The strain along [001] under uniaxial stress at which CdZnS2 (Cm) attains a given volume per atom

At what strain along [001] under uniaxial stress does the volume per atom of CdZnS2 (Cm) come to 23.050 Å³, within 0.006 Å³? This is settled by calculations with MACE-MPA-0 in MACE 0.3.16. No settings other than -0.5, 0, +0.5 and +1 % were accessible to the calculations.

The first run, at 0 %, gives 23.014 Å³. It is known that stretching a crystal usually gives it more volume. As the current value is too low, the next run uses +0.5 % and gives 23.052 Å³.

The result meets the target of 23.050 Å³ within the tolerance, so the search stops here. By interpolation between the runs, the setting for exactly 23.050 Å³ is about +0.474 %.